The aim is to find the biaxial strain in its plane at which TaS2 (single layer) has a mean nearest-neighbour distance of 2.4918 Å, within 0.0020 Å. The runs were made with PBE in VASP 6.6.1. Runs are possible at -2, -1, 0, +1 and +2 %, and not at any setting in between.

The first run, at −1 %, gives 2.4742 Å. It is known that stretching a crystal usually moves its atoms apart. As the value obtained so far is too low, the search moves to 0 %, and the result there is 2.4826 Å.

A straight line through the last two runs reaches the target at about +1.1 %. The nearest available setting is +1 %, which gives 2.4912 Å. Since this falls within the tolerance, the search is complete after three runs.